At which share of Si replaced by Be does the maximum lasting d-shell moment of CoSi (P2_13) come to 0.059 μB, within 0.007 μB? The search answers this with PBEsol+DMFT calculations in w2dynamics 1.1.5 on the bands of Quantum ESPRESSO 7.5. A prior relaxation with r2SCAN provided the structures for these calculations. The DMFT results are for the paramagnetic state at 600 K. Calculations are available only at 0, 6.25, 12.5 and 25 %.

Run 1 is at 12.5 % and gives 0.173 μB. The value so far is above the target. The direction of change is not yet known. A second run at 25 % gives 0.195 μB.

The value moved away from the target. So the search turns to 6.25 %, on the other side. The value there is 0.166 μB. The direction is right, the step too short. The next setting is 0 %. It yields 0.055 μB. This is within the tolerance. The search ends here.